### Screening crystals of three elements for a target minimum direct gap

To find which of 13 crystals of three elements came to a minimum direct gap of 0.5 eV, within 0.1 eV, candidates were calculated singly in SIESTA 5.4.2 with vdW-DF-cx.

For all candidates, the mean atomic mass was known beforehand:

| candidate | mean atomic mass (u) |
|---|---|
| Pb2TeSe (Pmn2_1) | 155.2 |
| CdZnS2 (Cm) | 60.5 |
| TiGeO4 (Cmmm) | 30.7 |
| MgCdSe2 (R3m) | 73.7 |
| Mg3Zn2O5 (R-3m) | 28.4 |
| NbRhPb (half-Heusler) | 134.3 |
| NaNbSe2 (P6_3/mmc) | 68.5 |
| Na2CO3 (C2/m) | 17.7 |
| In2CdO4 (spinel) | 58.0 |
| CsPbF3 (I4/mcm) | 79.4 |
| Cd2SeS (P-4m2) | 84.0 |
| AlAgS2 (I-42d) | 49.7 |
| Cs3TaO8 (I-42m) | 59.0 |

The choice of candidates followed earlier results for crystals of three elements, in which a higher mean atomic mass mostly came with a smaller minimum direct gap.

First, NaNbSe2 was taken, giving a minimum direct gap of 1.3 eV.

The value lay above the target, so Cd2SeS, with a higher mean atomic mass (84.0 u), followed. It gave 0.8 eV.

A candidate with a higher mean atomic mass was needed because the result was too high. NbRhPb, with 134.3 u, gave 1.0 eV.

The result for NbRhPb moved away from the target, against the rule of thumb, so the mean atomic mass was not all that counted. Since the value exceeded the target, the next candidate was Pb2TeSe, with a higher mean atomic mass of 155.2 u. Its result was 0.5 eV.

As this crystal met the target of 0.5 eV, it was taken as the result of the search.